The aim is to find the strain along [11-20] under uniaxial stress at which the transverse strain of GaInSeS (R3m) reaches -0.8 %, within 0.1 %. This is determined with PBE+D3(BJ) calculations in VASP 6.6.1. Runs are available at -3, -1.5, +1.5 and +3 % and at no intermediate or further settings.

The run at +1.5 % is the first and gives -0.4 %.

So far the result is too high. From physics, a crystal that is stretched in one direction usually shrinks across it. Accordingly, +3 % was run next, and it gave -0.8 %.

This is sufficiently close to the target of -0.8 %, so the search ends after two runs.